## Finding a match in work function among films that contain niobium

Among 16 films that contain niobium, I looked for one with a work function of 3.817 eV, give or take 0.060 eV. Each candidate was calculated separately with PBE in Quantum ESPRESSO.

The table below lists the mean nearest-neighbour distance of each candidate, as known from earlier calculations.

```
candidate,crystal structure,film,mean nearest-neighbour distance (Å)
TaNbMo2(010),–,"9 Å, Nb at the surface",2.732
TiNbP2(100),Imm2,6.6 Å,2.430
NbAlRu2(110),P4/mmm,8.8 Å,2.604
Nb2C(10-10),CdI2 type,21.7 Å,2.178
NbIr3(111),–,"9 Å, Ir at the surface",2.666
HfNbN2(11-20),P-6m2,7.6 Å,2.128
Nb2CO(10-10),R-3m,3.7 Å,2.127
TaNb(010),Cmme,9.4 Å,2.777
HfTa2NbO8(010),Imm2,10.5 Å,1.976
NbPd3(100),I4/mmm,7.9 Å,2.675
TaNbC2(11-20),R-3m,4.7 Å,2.177
NbSiC2(11-20),P6_3mc,8.0 Å,1.913
TiNbCN(110),P4/mmm,6.6 Å,2.119
NbW2(100),Fmmm,4.8 Å,2.571
Nb2Ni3Ir3(111),–,"9 Å, Ni at the surface",2.540
Nb2GeSe(100),Imm2,3.4 Å,2.578
```

Looking at earlier results for films that contain niobium, those with a larger mean nearest-neighbour distance tend to have a larger work function. I used that to pick candidates. The first calculation is for Nb2GeSe(100). It gives 4.783 eV. That's too high, so next is a crystal with a smaller mean nearest-neighbour distance: Nb2CO(10-10), at 2.127 Å. It gives 3.784 eV. This crystal fits 3.817 eV, which means the search is over after two runs.